Target volume per atom of Ta2Nb2VC5 (R3m) and the corresponding biaxial strain in the (0001) plane

This memo sets out a search for the biaxial strain in the (0001) plane giving Ta2Nb2VC5 (R3m) a volume per atom of 10.66 Å³ within 0.01 Å³, using PBEsol calculations in VASP. Only the settings -0.75, 0, +0.75 and +1.5 % are available for calculation.

At -0.75 % the result is 10.47 Å³.
With the current result too low, the search moves to 0 %, because stretching a crystal usually gives it more volume. The new value is 10.56 Å³.
The last two runs, joined by a straight line, point to about +0.83 %. The run at +0.75 %, the nearest available, gives 10.66 Å³.
The target is met at +0.75 %, with 10.66 Å³. The search took three runs.